### Determination of the biaxial strain in the (001) plane at which WSiO5 (Pm) attains a given density

For WSiO5 (Pm), the density depends on the biaxial strain in the (001) plane. The aim is to find the setting that gives 4.88 g/cm³ within a tolerance of 0.01 g/cm³, and MACE-MPA-0 calculations in MACE are used for this. Only a limited set of settings is available for the calculations, namely 0, +0.5, +1 and +1.5 %.

At 0 %, the calculation yields 4.91 g/cm³. The next setting is fixed by the observation that stretching a crystal usually lowers its density. As the present value is too high, the run is made at +1 %. It gives 4.84 g/cm³. Drawing a straight line through the two most recent results places the target at about +0.43 %. The calculation is carried out at +0.5 %, the setting closest to this, giving 4.88 g/cm³. The target of 4.88 g/cm³ is thus met within the tolerance, and the search is complete after three runs.